**Target heat capacity at 300 K across crystals of three elements**

One at a time, 10 crystals of three elements are calculated with PET-OMAD-S in UPET 0.3.1 until one reaches a heat capacity at 300 K of 18 J/(K·mol of atoms), within 1 J/(K·mol of atoms).

The candidates and their known mean atomic masses:

| candidate | structure | mean atomic mass (u) |
|---|---|---|
| MgCuSn | half-Heusler | 68.9 |
| RuWGe2 | Heusler | 107.5 |
| BaBrF | P4/nmm | 78.7 |
| HfTiC2 | P4/mmm | 62.6 |
| Al4CoOs3 | Im-3m | 92.2 |
| Zn3Te2S | I-4m2 | 80.6 |
| Si3SnC4 | P-43m | 31.4 |
| LuPtSb | half-Heusler | 163.9 |
| TiVC2 | P4/mmm | 30.7 |
| B4P3N | Cm | 18.8 |

For crystals of three elements, earlier results show mean atomic mass and heat capacity at 300 K mostly rising together. A higher mean atomic mass therefore points to a higher heat capacity at 300 K.

The first candidate is Al4CoOs3, with a heat capacity at 300 K of 22 J/(K·mol of atoms). Too high, so the search moves to a lower mean atomic mass and takes HfTiC2 (62.6 u), which yields 19 J/(K·mol of atoms). That matches the target of 18 J/(K·mol of atoms), so this is the crystal sought. The search ends after two runs.